### Screening crystals of two elements for a target density

This example shows how to search 14 crystals of two elements for a density of 4.844 g/cm³, to within 0.200 g/cm³, by calculating the density of one candidate at a time with PBE in CP2K 2026.2. The mean atomic mass is already known for all the candidates. It is listed below.

```
candidate,structure,mean atomic mass (u)
InSb,P4/mmm,118
Ge5C,P3m1,63
SnF2,fluorite,52
ScPd3,Cu3Au type,91
ZnIn,WC type,90
ScAl2,cubic Laves,33
AgPt,R-3m,151
GeC7,P-43m,20
TiB,P4/mmm,29
TaSi2,I4/mmm,79
TiSe,Pnma,63
SrGe2,P6/mmm,78
ZrO2,C2/m,41
In3Rh,Cu3Au type,112
```

Earlier results for crystals of two elements show that those with a higher mean atomic mass mostly have a higher density. We use this to guide our choice. First, InSb: the calculation gives 6.951 g/cm³. Too high. Following the rule of thumb, we move to a lower mean atomic mass and try ScPd3 (91 u), which gives 9.350 g/cm³. Against the rule of thumb, ScPd3 takes us further from the target. This shows that mean atomic mass is not the only thing that matters, but we continue. We are above the target, so we go to ZrO2, whose mean atomic mass is lower at 41 u. This gives 4.483 g/cm³. A straight line through the last two results puts the target at a mean atomic mass of about 45 u. Of the crystals left, SnF2 comes nearest, with 52 u, and it gives 5.002 g/cm³. This is close enough, so this crystal is our answer after four runs.